**Finding a target mean nearest-neighbour distance among crystals that contain scandium**

Among 13 crystals that contain scandium, I looked for one with a mean nearest-neighbour distance of 2.22 Å to within 0.04 Å, running PBEsol in VASP on one candidate after the other. The mean atomic mass is already known for every candidate and is listed below.

| candidate | mean atomic mass (u) |
|---|---|
| YMgScOs (F-43m) | 87 |
| Sc3TlB (Pm-3m) | 70 |
| LaSc (P4/mmm) | 92 |
| SrSc2TiO6 (P4/mmm) | 32 |
| Sc2O3 (P-3m1) | 28 |
| ScGaP2 (P3m1) | 44 |
| ScAlB2N4 (R3m) | 19 |
| Y3ScO6 (P3m1) | 41 |
| Sc2GaN3 (Immm) | 34 |
| Y2Sc2InN5 (R-3m) | 45 |
| ScFe2 (cubic Laves) | 52 |
| Mg4ScAlO7 (P6_3/mmc) | 22 |
| Y2ScAlN4 (P-42m) | 38 |

In earlier results for crystals that contain scandium, the mean atomic mass and the mean nearest-neighbour distance mostly rise together. A higher mean atomic mass therefore points to a larger mean nearest-neighbour distance, and that guides the choice.

For LaSc, the first candidate, the result is 3.37 Å.

The last result lies above the target. Going to a lower mean atomic mass, the choice is Sc2GaN3 with 34 u, giving 2.17 Å.

A linear estimate from the last two points places the target near a mean atomic mass of 36 u. The nearest candidate left is Y2ScAlN4 (38 u), which gives 2.05 Å.

This run on Y2ScAlN4 did not follow the expected trend, so the mean atomic mass is not the only thing that counts. The search continues. To bring the value up, the next candidate has a higher mean atomic mass: Y2Sc2InN5 (45 u). The result is 2.31 Å.

Drawing a straight line through the last two results gives a mean atomic mass of roughly 43 u. The closest remaining match is ScGaP2 at 44 u, with a result of 2.42 Å.

The value for ScGaP2 went away from the target despite its mean atomic mass, so that property alone does not settle it. The search goes on from here. To bring the value down, the next candidate has a lower mean atomic mass: Y3ScO6 (41 u). The result is 2.20 Å.

Y3ScO6 meets the target of 2.22 Å with 2.20 Å, after six runs.